**Finding the biaxial strain in the (001) plane that gives Cu (fcc) a set density**

We sought the biaxial strain in the (001) plane at which the density of Cu (fcc) reached 9.198 g/cm³ to within 0.004 g/cm³, using r2SCAN calculations in the unnamed plane-wave code. Only the settings 0, +0.75, +1.5 and +2.25 % were accessible to the calculations.

The first run, at +2.25 %, gave 9.149 g/cm³. The result so far was too low. It is known that stretching a crystal usually lowers its density, so +0.75 % was chosen next and gave 9.200 g/cm³. That met the target. The final setting was +0.75 %, giving 9.200 g/cm³, after two runs. Interpolating between runs, exactly 9.198 g/cm³ would have been reached at about +0.809 %.